This page records a search for the biaxial strain in the (001) plane that brings the density of WO3 (ReO3 type) to 7.241 g/cm³ (tolerance 0.020 g/cm³), using PBEsol in ABINIT. The only settings available for runs are -1.5, -0.75, 0, +0.75 and +1.5 %.

I began with +0.75 % and got 6.945 g/cm³. The result so far is too low. Since stretching a crystal usually lowers its density, I moved to 0 %, which gives 7.042 g/cm³. Drawing a straight line through the last two results puts the target near -1.54 %. So next is -1.5 %, giving 7.242 g/cm³. That is within the tolerance, so the search ends here.